The question is which of 13 crystals of three elements has an elastic constant C11 of 250.06 GPa, within 8.00 GPa. The elastic constant C11 was calculated for one candidate at a time, with MACE-MPA-0 in MACE 0.3.16. Earlier calculations provide the mean nearest-neighbour distance for every candidate, as shown in the following table.

| candidate | mean nearest-neighbour distance (Å) |
|---|---|
| Hf3Si3N8 (P-6) | 1.831 |
| CuSnP2 (I-42d) | 2.358 |
| Zn3SiSe (P3m1) | 2.467 |
| NaGdGa6 (P4/mmm) | 2.987 |
| LiTbBi (half-Heusler) | 2.879 |
| Y2Ga3N5 (R-3m) | 2.239 |
| Al2In3P5 (R3m) | 2.471 |
| NiAuPb4 (I422) | 2.980 |
| InCu2Ag (F-43m) | 2.750 |
| CaHfO2 (R3m) | 2.117 |
| AlGa3S6 (R3) | 2.400 |
| Fe2NiPt (R3m) | 2.556 |
| ZrMoN2 (P6_3/mmc) | 2.211 |

Among crystals of three elements, a larger mean nearest-neighbour distance has generally gone together with a lower elastic constant C11 in earlier results. The selection here is guided accordingly. The calculation for ZrMoN2, the first candidate, gives 506.34 GPa. That is too high, so the next candidate should have a larger mean nearest-neighbour distance: NiAuPb4, at 2.980 Å. It gave 79.60 GPa. A linear estimate from the last two results points to a mean nearest-neighbour distance near 2.673 Å. The closest remaining candidate is InCu2Ag, at 2.750 Å, which gives 96.45 GPa. That is too low, so the next candidate should have a smaller mean nearest-neighbour distance: Y2Ga3N5, at 2.239 Å. It gave 249.24 GPa. This crystal is therefore the one that was sought.